### Screening crystals of space group Pm that contain nitrogen by density

Among 12 crystals of space group Pm that contain nitrogen, one with a density of 3.1 g/cm³ (tolerance 0.1 g/cm³) is sought. Each candidate is calculated separately, r2SCAN+D3(BJ) in the unnamed code.

The mean atomic mass is already known for every candidate:

```
candidate	mean atomic mass (u)
SiC3N4	15
AgCNO	37
Na2C2SN2O	18
Ag2C2SN2O	39
Y3AlN4	44
AlIn3N4	53
Si3CN4	19
Sc3AlN4	27
Ga3AlN4	37
Si2Ge3SnN8	36
Au2C2SN2O	62
Nb2CN	53
```

Earlier results for crystals of space group Pm that contain nitrogen show that those with a higher mean atomic mass mostly have a higher density. This guides the choice of the next candidate. Run 1, Y3AlN4: 4.7 g/cm³. Too high, so a crystal with a lower mean atomic mass is next: Si2Ge3SnN8 (mean atomic mass 36 u). It gives 4.9 g/cm³. The rule of thumb fails for Si2Ge3SnN8: its result moved away from the target. So mean atomic mass is not the only factor. The search goes on. To bring the value down, Si3CN4 is chosen for its lower mean atomic mass (19 u). Result: 3.0 g/cm³. This crystal is the one that was looked for, and the search ends.